The aim is to find, among 13 crystals of space group P6_3mc, one with a band gap of 0.96 eV to within 0.08 eV. Each candidate is calculated in turn with WC in FLEUR MaX-R8.1. Structures used here come from earlier relaxations with PBEsol. We start from the mean atomic mass of each candidate, already available and shown below.

```
candidate  mean atomic mass (u)
TaSiC2                       58
Ge3Sn                        84
HfSiC2                       58
Hg2SeS                      128
MoC                          54
ZnSe                         72
TaNbCr4                      80
AlGa2N3                      35
Zn2GeO3                      42
NaTlO                        81
Cd2SeS                       84
Ge3Pb                       106
ZnS                          49
```

Among crystals of space group P6_3mc, a higher mean atomic mass has mostly gone with a smaller band gap in earlier results, and the search uses this as a guide.

We begin with AlGa2N3, which gives 2.46 eV. Too high. The next choice is NaTlO, whose mean atomic mass of 81 u is higher, and its result is 0.89 eV. That meets the target of 0.96 eV within the tolerance. The search ends here, after two runs.